The biaxial strain in the (001) plane that brings HfSi2GeO8 (I-4m2) to the wanted density

At what biaxial strain in the (001) plane does HfSi2GeO8 (I-4m2) reach a density of 6.02 g/cm³, to within 0.01 g/cm³? I run MACE-MPA-0+D3(BJ) calculations in MACE 0.3.16 to answer that. The available runs cover -1.6, -0.8, 0, +0.8 and +1.6 %, with nothing in between.

At 0 %, the first run comes out at 5.96 g/cm³.

So far the value comes out too low. I choose −0.8 % next because stretching a crystal usually lowers its density, and it gives 6.02 g/cm³.

This meets the target 6.02 g/cm³ within the tolerance, so no further runs are needed.